## On the pressure required for a given lattice parameter a of AlNi2W (Heusler)

At what pressure does the lattice parameter a of AlNi2W (Heusler) reach 5.7583 Å, to within 0.0060 Å? This question is addressed here by calculations with PBEsol in Quantum ESPRESSO 7.5. The set of settings at which calculations were possible is limited to 0, 4, 8, 12 and 16 GPa.

A first run is made at 0 GPa, giving 5.8478 Å. Given that the present result is too high, and given that pressure usually shortens the lattice parameters, the appropriate next setting is 8 GPa. It gives 5.7861 Å.

A straight line through the last two results reaches the target at about 11.6 GPa. The nearest available setting is 12 GPa, which gives 5.7564 Å. The calculation at 12 GPa, giving 5.7564 Å, meets the target, and no further runs are required.

For reference, the table below lists every run discussed so far, arranged in the order of execution.

| pressure (GPa) | a (Å) |
|---|---|
| 0 | 5.8478 |
| 8 | 5.7861 |
| 12 | 5.7564 |